## Finding the share of In replaced by Al that gives InP (wurtzite) the wanted volume per atom

This search concerns InP (wurtzite). We want the share of In replaced by Al at which its volume per atom is 25.4 Å³, within 0.3 Å³. All runs use PBE in VASP 6.6.1. Pick the setting from this list: 0, 16.7, 50, 83.3 and 100 %. Other values cannot be run.

The search starts at 83.3 %, with a result of 21.7 Å³. This is too low. One run does not show which way to go. So we make a second run at 50 %. It gives 23.4 Å³. We draw a straight line through the last two results. It meets the target at about 11 %. We run at 16.7 %, the closest setting we have, and get 25.4 Å³. This is within the tolerance, so the search ends.